### Searching among crystals of space group P-62m for a prescribed volume per atom

This section follows a search among 9 crystals of space group P-62m for a volume per atom of 26.2 Å³, within 0.5 Å³, in which the candidates are calculated one at a time with PBE in SIESTA 5.4.2.

Each candidate's mean atomic mass is known beforehand, as the following table shows.

| candidate | mean atomic mass (u) |
|---|---|
| NbN | 53.46 |
| CaCdPb | 119.90 |
| Ga6Si2B | 53.92 |
| Sc3Te3N | 75.95 |
| CaInAs | 76.61 |
| CaCdGe | 75.04 |
| CaCdSn | 90.40 |
| Ta6Si2B | 128.08 |
| LaInAu | 150.23 |

For crystals of space group P-62m, earlier results suggest a simple guide: a higher mean atomic mass usually comes with a larger volume per atom. The choice of candidates follows this rule.

1. A first calculation, for NbN, gives 11.6 Å³.
2. Since the result falls short of the target, we turn to a higher mean atomic mass and take Ta6Si2B, with 128.08 u, which gives 15.6 Å³.
3. To raise the result, a crystal with a higher mean atomic mass is chosen, namely LaInAu at 150.23 u, and it yields 25.9 Å³.

With this value inside the tolerance, the crystal in question has been found.